### Setting biaxial strain in the (0001) plane to obtain a target in-plane stress for HgZnTe2 (R3m)

The question was which biaxial strain in the (0001) plane gave HgZnTe2 (R3m) an in-plane stress of 1.39 GPa, within 0.10 GPa. It was answered with calculations using PBE in VASP 6.6.1. Runs were possible only at the following settings: -2, -1, +1 and +2 %.

At −1 %, the first run gave −0.74 GPa. Because more stretching needs more tensile stress, a result that was too low indicated which side to search next. The workflow ran +1 % and obtained 0.70 GPa. Following a straight line through the last two points, the target was expected at about +2.0 %. The next run, at +2 %, gave 1.36 GPa. With the result within the tolerance around the target of 1.39 GPa, the search was complete after three runs.